**Which of the crystals that contain arsenic has the wanted density**

The aim was to find, among 13 crystals that contain arsenic, one whose density is 3.839 g/cm³ to within 0.100 g/cm³, calculating candidates one after another with MACE-MPA-0 in MACE.

For each candidate the mean atomic mass was known beforehand, as the table shows.

```
candidate       structure  mean atomic mass (u)
Ga4In4As5P3          P3m1                    75
AlGa4AsP4            Imm2                    50
ScAlAs2            P4/mmm                    55
PdGeAs       half-Heusler                    85
Mn2AlAs3            P-6m2                    60
Al2GaIn4As7           R3m                    79
RbYMg4As4            P2/m                    57
SrCo2AsP             Pmmn                    62
Be2GeSnAs4            I-4                    64
As2O5                Cmmm                    33
Mo6As5P             P-62m                    82
LiCrAsBr             P3m1                    53
Al2GaAsP2              Cm                    43
```

The choice is guided by earlier results for crystals that contain arsenic, in which a higher mean atomic mass mostly came with a higher density.

Starting with Mn2AlAs3, we obtain 5.793 g/cm³. This is too high, so we turned to a crystal with a lower mean atomic mass: Al2GaAsP2, whose mean atomic mass is 43 u, gives 3.341 g/cm³. The last two results, taken on a straight line, call for a mean atomic mass near 46 u, and the best match remaining, AlGa4AsP4 with 50 u, gives 3.923 g/cm³. AlGa4AsP4 gives 3.923 g/cm³, which meets the target of 3.839 g/cm³ after three runs.